### Finding a wanted mean nearest-neighbour distance among crystals that contain hafnium

Which of 13 crystals that contain hafnium has a mean nearest-neighbour distance of 1.8634 Å, to within 0.0400 Å? We calculate the mean nearest-neighbour distance one candidate at a time with SevenNet-l3i5 in SevenNet. The mean atomic mass is already known for every candidate and is listed below.

| candidate | structure | mean atomic mass (u) |
|---|---|---|
| Hf2NbAlO8 | I-4 | 50.41 |
| Sr2HfTiO6 | Pmm2 | 49.76 |
| Zr3Hf3AlGe | R-3 | 113.59 |
| Hf2TiSe6 | Immm | 97.63 |
| Sr3Zr2HfO9 | Cmmm | 51.19 |
| HfPbO3 | I4/mcm | 86.74 |
| ZrHfGe2O8 | I-4 | 45.25 |
| HfAu2 | I4/mmm | 190.81 |
| ZrHfGe2O6 | Amm2 | 51.10 |
| HfZnO3 | Cm | 58.37 |
| HfTa2C3 | C2/m | 96.07 |
| Hf4ZnPt | C2/m | 162.40 |
| Zr3HfO8 | P-43m | 48.35 |

For crystals that contain hafnium, earlier results suggest that the mean atomic mass and the mean nearest-neighbour distance tend to rise together. That helps in choosing which candidate to try.

The search begins with ZrHfGe2O6. Its calculated mean nearest-neighbour distance is 1.9576 Å.

The result is above the target. Next is ZrHfGe2O8, with a lower mean atomic mass of 45.25 u, which gives 1.8531 Å.

So this is the crystal that matches the target of 1.8634 Å, and the search ends.